Which of 12 crystals that contain arsenic has a minimum direct gap of 1.785 eV, within 0.060 eV? We calculate the minimum direct gap with r2SCAN+D3(BJ) in GPAW, one candidate at a time. For the geometry, we used structures that had already been relaxed with PBEsol.

The table below lists the mean atomic mass of each candidate, which is already known.

| candidate | mean atomic mass (u) |
|---|---|
| Mg3As2 (P-3m1) | 44.55 |
| InAs (wurtzite) | 94.87 |
| Al2InAsP2 (Imm2) | 50.94 |
| Al4BiAs3 (P3m1) | 67.71 |
| Al2GaAs2P (P3m1) | 50.75 |
| AlGa2AsP2 (P3m1) | 50.55 |
| Au3AsS3 (R3c) | 108.86 |
| Al3AsP2 (Imm2) | 36.30 |
| Al3SbAsP (Cm) | 51.43 |
| Ga2BSbAs2 (I-4m2) | 70.31 |
| Ga3As2P (I-4m2) | 65.00 |
| Al2GaAs3 (I-4m2) | 58.08 |

We pick candidates with one trend in mind. In earlier results for crystals that contain arsenic, a higher mean atomic mass mostly came with a smaller minimum direct gap.

Our first run is for Ga3As2P, which gives 1.466 eV. The result is below the target. We therefore pick a crystal with a lower mean atomic mass, Al2GaAs3 (58.08 u), and get 1.743 eV. That meets the target of 1.785 eV within the tolerance, so this is the crystal we wanted.